Using PBEsol in VASP 6.6.1, we look for the share of Te replaced by S that brings the Young's modulus of Mg3CdTe3Se (Pmm2) to 35.9 GPa, allowing a tolerance of 0.6 GPa. It should be kept in mind that the calculations were restricted to 0, 33.3, 66.7 and 100 %.

The first run, at 66.7 %, gives 41.3 GPa.

This is too high, and a single run does not show which way to go, so a second run is made at 33.3 %. It gives 37.5 GPa.

That moved toward the target without reaching it. Continuing in the same direction to 0 % gives 34.4 GPa.

No available setting meets the target of 35.9 GPa within the tolerance. The results for the neighbouring settings 0 % and 33.3 % bracket it, but both miss. Of the two, 0 % comes closest, giving 34.4 GPa, and linear interpolation places the target at roughly 16 %.